We calculate the elastic constant C44 of 10 crystals that contain germanium one by one with PET-OMat-S in UPET 0.3.1 until one reaches 14.3 GPa within 2.0 GPa. Previous calculations already determine the volume per atom for every candidate, which the table summarises.

```
candidate   structure  volume per atom (Å³)
Gd2AgGe2       P4/mbm                22.549
GePb2           P-3m1                36.591
Mn6GaGe        P4/mmm                12.184
Li2CdGeTe4      I-42m                31.926
Zn2AuPtGe2        R3m                18.776
Li2CdSiGe2        R3m                19.384
Ge3C            P-4m2                17.425
ZnAg2GeTe4        I-4                31.506
Ir4Si3Ge           R3                13.967
Ga2GeC       P6_3/mmc                14.799
```

Among crystals that contain germanium, a larger volume per atom mostly goes with a lower elastic constant C44, according to earlier results. The search uses this to pick the next candidate.

For the first candidate, GePb2, the calculation yields 12.1 GPa.

To bring the result up, we take a crystal with a smaller volume per atom, namely Li2CdGeTe4 at 31.926 Å³. Its result is 15.0 GPa.

This crystal is the one the search looks for, so it ends here.